# Share of Te replaced by Se as a means to set the Debye temperature of SrTe (rock salt)

The aim here is to find the share of Te replaced by Se that gives SrTe (rock salt) a Debye temperature of 249 K, within 2 K. All runs use PBE, in CP2K. The available runs are limited to 0, 25, 50, 75 and 100 %.

Starting at 25 %, the value is 224 K. This lies below the target. To find the direction, a second run is made at 75 %. The result is 248 K. The result is close enough to the target. The search took two runs.